## Search for the biaxial strain in the (100) plane that gives LiInO2 (I4_1/amd) a target mean nearest-neighbour distance

At which biaxial strain in the (100) plane does LiInO2 (I4_1/amd) have a mean nearest-neighbour distance of 2.177 Å? A deviation of up to 0.002 Å is accepted. The search uses PET-OMat-S calculations run in UPET. The set of accessible settings is limited to 0, +1.2, +2.4 and +3.6 %.

At 0 %, the first run gives 2.193 Å.

Run 1 used the outermost setting. The value was above the target. Settings past this end do not exist. The search therefore continues inward with +1.2 %. This run gives 2.178 Å.

The target of 2.177 Å is met within the tolerance. The search stops here.